To find which of 16 sheets that contain aluminium has a band gap of 4.2 eV within 0.1 eV, we run PBEsol calculations in GPAW, one candidate at a time.

The table below summarizes what earlier calculations give for the mean nearest-neighbour distance of each candidate.

| candidate | mean nearest-neighbour distance (Å) |
|---|---|
| Al2In4Te3Se3 | 2.60 |
| AlBP2 | 1.96 |
| Al3GaIn2Se4S2 | 2.42 |
| AlInS2 | 2.42 |
| VAlTe2Se2 | 2.54 |
| Li3AlGa2S6 | 2.34 |
| TaAlTe2Se2 | 2.61 |
| AlB3N4 | 1.50 |
| Al4In2TeSe3S2 | 2.43 |
| AlSbTe2Se | 2.81 |
| BeAl2S4 | 2.24 |
| Al3GaTe2Se2 | 2.53 |
| AlGaTl2Te2Se2 | 2.55 |
| Al3In3Te2Se4 | 2.53 |
| AlGa2Sb3Se9 | 2.64 |
| NbAlTe2Se2 | 2.61 |

Looking at earlier results for sheets that contain aluminium, a larger mean nearest-neighbour distance usually comes with a smaller band gap. The search makes use of this.

The search opens with TaAlTe2Se2, and its band gap is 0.0 eV.

The value falls short, so we move to AlB3N4, with a smaller mean nearest-neighbour distance of 1.50 Å, and obtain 4.2 eV.

So this crystal is the one sought, found in two runs.